A density of 3.093 g/cm³, within 0.010 g/cm³, is targeted for CaF2 (fluorite) by varying the share of Ca replaced by Mg. All runs were made in VASP 6.6.1 with PBE. Runs can only be performed at the following settings: 0, 25, 50, 75 and 100 %.

A first calculation was made at 25 %, giving 3.141 g/cm³.
This is too high, and from one run the direction to go is not known, so a second run is made at 0 %. It gives 3.091 g/cm³.
The target of 3.093 g/cm³ is thus met within tolerance, and the search stops here.
An interpolation between the calculated points places exactly 3.093 g/cm³ at roughly 1.0 %.